**A screen of crystals of three elements by effective electron mass**

Which of 9 crystals of three elements has an effective electron mass of 0.620 mₑ, within 0.020 mₑ? The effective electron mass was calculated for one candidate at a time with PBEsol in Quantum ESPRESSO 7.5. The table below gives, for each candidate, the minimum direct gap obtained in earlier calculations.

| candidate | minimum direct gap (eV) |
|---|---|
| CdPbSe2 (R3m) | 1.525 |
| YHF2 (P4/mmm) | 4.024 |
| AlIn4N5 (R-3m) | 0.602 |
| Sr3Ga2O6 (I4/mmm) | 2.050 |
| LaYSe3 (P3m1) | 1.607 |
| Cd2GeO4 (I-42d) | 1.049 |
| Ga2CdO4 (Cc) | 1.021 |
| LaAlO3 (Imma) | 3.787 |
| Al4Sb3As (I-42m) | 0.993 |

In earlier results for crystals of three elements, crystals with a larger minimum direct gap have mostly shown a larger effective electron mass. This observation is used to choose among the candidates.

1. The first candidate is AlIn4N5, whose effective electron mass comes out as 0.110 mₑ.
2. The value lies below the target. LaYSe3, whose minimum direct gap is larger at 1.607 eV, is therefore calculated next and gives 0.507 mₑ.
3. Linear estimate from the last two results: a minimum direct gap of about 1.893 eV. The closest remaining candidate is Sr3Ga2O6, at 2.050 eV. It gives 0.348 mₑ.
4. Contrary to the rule of thumb, the result for Sr3Ga2O6 moved away from the target, so the minimum direct gap is evidently not the only factor. The search continues. To raise the result, a candidate with a larger minimum direct gap is needed. LaAlO3, at 3.787 eV, gives 0.619 mₑ.

The result falls within the tolerance, so this crystal is the one that was looked for, and the search ends after four runs.